Target shear modulus: 136 GPa, within 4 GPa. Candidates: 12 crystals that contain yttrium. Calculated one by one, PET-OMat-S, UPET. Earlier calculations give the formation energy of each candidate. They are listed below.

| candidate | structure | formation energy (eV/atom) |
|---|---|---|
| YSc2N3 | C2/c | -1.86 |
| YCoIrSi2 | I-4m2 | -0.96 |
| YNiIr | Imma | -0.67 |
| Y3Hf3CoHg2 | Amm2 | -0.22 |
| YZn4Al8 | I4/mmm | -0.10 |
| Y4MnFe3Si4 | P-4m2 | -0.63 |
| YSc3GaN5 | R3m | -1.49 |
| YSc6AlN8 | C2/m | -1.78 |
| Y2ScInN4 | C2/m | -1.29 |
| Y3In4N7 | C2/m | -0.63 |
| YIrC2 | Amm2 | -0.35 |
| YAlGa2N4 | Pm | -0.91 |

For crystals that contain yttrium, a higher formation energy mostly goes with a lower shear modulus. That is from earlier results. We use it to pick the next candidate.

Began with Y3In4N7, which gives 80 GPa.

This is below the target, so a crystal with a lower formation energy is next: YSc3GaN5, with -1.49 eV/atom. It gives 89 GPa.

Under target, so lower formation energy next. Candidate YSc2N3, formation energy -1.86 eV/atom. Result: 133 GPa.

So this crystal meets the target of 136 GPa. Search finished after three runs.